The formation energy is to be calculated with SevenNet-l3i5 in SevenNet, one crystal at a time, until one of 9 crystals of space group P3m1 that contain selenium is found with a value of -0.360 eV/atom, within 0.010 eV/atom. As a guide, the mean atomic mass of each candidate, already known, is listed in the following table.

```
candidate	mean atomic mass (u)
CdHg2PbSe4	129.58
ZnHgTeSe	118.14
Mg2Cu2SeS3	43.86
Mg4Te3Se	69.87
ZnCd2SeS2	72.22
Cd3SeS2	80.05
AlAuSe2	95.47
Cd5HgSe3S3	91.31
Cd4Te2SeS	101.98
```

Among crystals of space group P3m1 that contain selenium, a higher mean atomic mass has mostly gone together with a higher formation energy in earlier results. The search uses this as a guide.

The first candidate is ZnCd2SeS2, with a formation energy of -0.646 eV/atom.

The result lies below the target, which points to a higher mean atomic mass. The next candidate is Cd4Te2SeS, with 101.98 u, and it gives -0.521 eV/atom.

Because the last result falls short of the target, ZnHgTeSe is taken next for its higher mean atomic mass of 118.14 u. Its result is -0.361 eV/atom.

This crystal is the one that was looked for, so the search ends here.